We want a crystal with a Fermi velocity of 4.64 ×10⁵ m/s, to within 0.20 ×10⁵ m/s, from a list of 16 crystals of space group Immm. The calculations, with PBEsol in Quantum ESPRESSO 7.5, go one candidate at a time.

Previous calculations have established the mean nearest-neighbour distance of every candidate. These values are collected in the following table.

<table>
<tr><th>candidate</th><th>mean nearest-neighbour distance (Å)</th></tr>
<tr><td>Ni2Au</td><td>2.52</td></tr>
<tr><td>Co2Pd</td><td>2.49</td></tr>
<tr><td>HfTaSi2</td><td>2.62</td></tr>
<tr><td>VPd2</td><td>2.66</td></tr>
<tr><td>Ni2Pd</td><td>2.51</td></tr>
<tr><td>VPt2</td><td>2.67</td></tr>
<tr><td>PdPt2</td><td>2.75</td></tr>
<tr><td>TaVSi2</td><td>2.50</td></tr>
<tr><td>Ni2Pt</td><td>2.54</td></tr>
<tr><td>MnFe2Co</td><td>2.42</td></tr>
<tr><td>NiRu3</td><td>2.44</td></tr>
<tr><td>Co2Rh</td><td>2.51</td></tr>
<tr><td>ReW3</td><td>2.70</td></tr>
<tr><td>AgAu2</td><td>2.85</td></tr>
<tr><td>Cu2Pt</td><td>2.58</td></tr>
<tr><td>TiNbSi2</td><td>2.57</td></tr>
</table>

Previous results for crystals of space group Immm point to a pattern. Those with a larger mean nearest-neighbour distance tend to have a higher Fermi velocity, and this pattern steers the search.

1. First in line is VPd2, with a result of 4.05 ×10⁵ m/s.
2. The result is below the target. Turning to a crystal with a larger mean nearest-neighbour distance, we pick ReW3 (2.70 Å) and get 6.26 ×10⁵ m/s.
3. A straight line through the last two results puts the target at a mean nearest-neighbour distance of about 2.67 Å. Of the candidates left, VPt2 comes nearest (2.67 Å), and it gives 4.67 ×10⁵ m/s.

This is close enough to the target of 4.64 ×10⁵ m/s, so this crystal is the one the search was looking for, found after three runs.